For GeO2 (P4_2/mnm), the biaxial strain in the (001) plane giving a minimum direct gap of 1.70 eV within 0.01 eV is located with revTPSS calculations in VASP 6.6.1. Before the calculations, each structure was relaxed with PBEsol. Calculations are available only at -1.6, -0.8, 0, +0.8 and +1.6 %.

The calculation at 0 % comes first and gives 1.76 eV. This exceeds the target, and a single point does not show which way to move. A run at -0.8 % gives 1.84 eV. From a straight line through the last two results, the target lies at about +0.60 %. We run at +0.8 %, the nearest setting available, and obtain 1.69 eV. This lies within tolerance, so the search stops after three runs.